Search among crystals that contain nitrogen for a target band gap

The aim is to find, among 13 crystals that contain nitrogen, one with a band gap of 2.26 eV, within 0.10 eV. Candidates are calculated one at a time with GLLB-SC in GPAW. r2SCAN was used beforehand to relax the crystal structures.

For every candidate, the mean atomic mass is known in advance:

| candidate | structure | mean atomic mass (u) |
|---|---|---|
| Sc2InN3 | I4/mmm | 41.1 |
| ZrBN2Cl | I-4m2 | 33.1 |
| Hf3Si3N8 | Imm2 | 52.3 |
| Y2C3N6 | C2/m | 27.1 |
| Zr3Ge3N8 | C2 | 43.1 |
| Ge3N4 | P31c | 39.1 |
| SrCa2N2 | P-3m1 | 39.2 |
| Ti2CN4 | P-3m1 | 23.4 |
| ZnCN2 | R-3m | 26.4 |
| AlB2N3 | Imm2 | 15.1 |
| YScInN3 | I4mm | 48.5 |
| GaBN2 | P3m1 | 27.1 |
| Ga5InN6 | Cm | 45.6 |

In earlier results for crystals that contain nitrogen, crystals with a higher mean atomic mass mostly show a smaller band gap, and the candidates are chosen accordingly. Zr3Ge3N8 is the first candidate. Its band gap is 3.41 eV. Since the result is too high, YScInN3 is chosen for its higher mean atomic mass (48.5 u). It gives 2.27 eV. That value lies within the tolerance, and the search among crystals ends here after two runs.